## Matching a target density within a set of crystals of three elements

Among 14 crystals of three elements, one with a density of 3.481 g/cm³, within 0.400 g/cm³, was searched for by calculating candidates one by one with PBEsol in Quantum ESPRESSO.

The mean atomic mass of each candidate is already known and listed below.

| candidate | structure | mean atomic mass (u) |
|---|---|---|
| WMoN2 | P-6m2 | 76.95 |
| SrFe2O3 | Cmmm | 41.22 |
| Na3CrCl6 | P-31c | 33.37 |
| Rb3VO8 | I-42m | 36.28 |
| Al2In3Sb5 | Imm2 | 100.72 |
| InNi2Sn | Heusler | 87.73 |
| MgZr2O5 | Cmcm | 35.84 |
| SrLaCd4 | F-43m | 112.69 |
| B4PN3 | Pm | 14.53 |
| Hf3Ge3N8 | R-3m | 61.82 |
| NaBH4 | Cmcm | 6.31 |
| Ta3VC4 | Pmmm | 80.23 |
| Ti2Nb3Ge3 | P6_3/mcm | 74.04 |
| Mn2NiO3 | P-3m1 | 36.09 |

For crystals of three elements, earlier results indicate that the density is mostly higher where the mean atomic mass is higher. This served as a guide in the search.

The first candidate, Ta3VC4, gives a density of 12.712 g/cm³.

Next, B4PN3 was chosen for its lower mean atomic mass of 14.53 u, since the previous value was too high. It yields 3.321 g/cm³.

Accordingly, this is the crystal being sought, found after two runs.